# Crystals of space group P4/mmm screened by effective electron mass

Of 11 crystals of space group P4/mmm, one with an effective electron mass of 0.46 mₑ, within 0.01 mₑ, is sought. Each candidate is calculated in turn with LDA in VASP.

For each candidate, the minimum direct gap is already available from earlier calculations:

| candidate | minimum direct gap (eV) |
|---|---|
| KLaTi2O6 | 1.992 |
| K2LiBiCl6 | 1.352 |
| Rb2LiBiCl6 | 1.337 |
| YInF6 | 5.051 |
| KLaHf2O6 | 3.535 |
| Cs2LiBiCl6 | 1.245 |
| Al5InN6 | 3.571 |
| Ba3ZrHf2O9 | 3.451 |
| ScAl2BiO6 | 2.745 |
| YSc2InN4 | 0.508 |
| BaCaHf2O6 | 3.772 |

Trend for crystals of space group P4/mmm from earlier results: larger minimum direct gap, mostly larger effective electron mass. The candidates are chosen accordingly. First candidate: YInF6, with an effective electron mass of 0.56 mₑ. Too high, so a crystal with a smaller minimum direct gap is next: BaCaHf2O6, with minimum direct gap 3.772 eV. It gives 0.46 mₑ. The target is 0.46 mₑ, and this crystal meets it. Total: two runs.